Among 9 sheets that contain aluminium, we look for one with an ionisation energy of 5.588 eV, within 0.030 eV, calculating each candidate separately with LDA in GPAW. The crystal structures had been relaxed with PBEsol before these calculations.

For each candidate, the band gap is already available from earlier calculations.

```
candidate  band gap (eV)
AlBSb2               0.6
Al4PN3               1.7
Al4P3N               1.1
AlN                  3.6
AlBP2                1.7
AlBAs2               1.4
Al2PN                1.0
AlP                  2.2
AlBN2                4.1
```

Among sheets that contain aluminium, a larger band gap mostly goes with a higher ionisation energy, according to earlier results. The search uses this to choose the next candidate.

1. Calculating AlBAs2 first gives an ionisation energy of 5.197 eV.
2. Too low. A larger band gap should help, so AlN (3.6 eV) comes next and yields 5.583 eV.

This crystal meets the target within the tolerance, which ends the search after two runs.